# Tuning the band gap of BaLiF3 (cubic perovskite) by strain along [001] under uniaxial stress

We search for the strain along [001] under uniaxial stress that brings the band gap of BaLiF3 (cubic perovskite) to 9.76 eV. The tolerance is 0.01 eV. All runs use G0W0@PBE in ABINIT. The geometries used here were relaxed with PBEsol first. We can run at 0, +1, +2 and +3 %. No other settings are possible.

First run: at 0 %, the value is 9.88 eV. The first run sat at the edge of the available settings. Its value came out too high. All remaining candidates lie on one side, and +2 % is next. It yields 9.73 eV. Between 0 % and +2 %, the value must pass the target. A run at +1 % gives 9.80 eV. No setting meets the target. The results for the neighbours +1 % and +2 % bracket 9.76 eV, but both miss the tolerance. The nearest is +2 %, at 9.73 eV. Linear interpolation puts the target near +1.6 %.

All runs described above are listed here in order.

| strain (%) | band gap (eV) |
|---|---|
| 0 | 9.88 |
| 2 | 9.73 |
| 1 | 9.80 |